The question here is what strain along [100] under uniaxial stress brings the volume per atom of VMo4 (Fmmm) to 14.86 Å³, to within 0.01 Å³. Calculations with PET-OMAD-S in UPET answer it. The settings we could run are -4.5, -3, -1.5 and 0 %. Nothing in between was computed.

First run at −3 %: 14.67 Å³. Stretching a crystal usually gives it more volume. Given that the value is too low, −1.5 % is the sensible next setting, and it gives 14.76 Å³. A linear estimate gives about +0.2 %. The closest available setting is 0 %, with 14.86 Å³. This one is inside the tolerance, and the search ends with three runs.